Calculations with PET-MAD-S 1.6, performed in UPET for one candidate at a time, are used to find which of 9 crystals that contain lead has a Debye temperature of 219 K to within 7 K.

The candidates and their volume per atom, as known from earlier calculations, are given in the table below.

| candidate | structure | volume per atom (Å³) |
|---|---|---|
| CsPbI3 | P4/mbm | 49.2 |
| Pb6Te3Se2S | Cm | 31.8 |
| TlPbI3 | Pnma | 41.7 |
| Au4PbP10 | R3m | 20.6 |
| SnPb6S7 | R-3m | 26.5 |
| Cd2SnPb2S5 | R3m | 23.6 |
| Zn3Cd2PbSe6 | Cm | 26.1 |
| SiSn2Pb | P-4m2 | 32.6 |
| Sr3PbF8 | C2/m | 16.5 |

For crystals that contain lead, earlier results indicate that the Debye temperature is mostly lower where the volume per atom is larger. This trend is used to choose the next candidate. The search begins with SiSn2Pb, which gives 188 K. The value is below the target. A smaller volume per atom is therefore sought, and SnPb6S7 (26.5 Å³) is calculated next, giving 219 K. Accordingly, this is the crystal sought, and the search is concluded.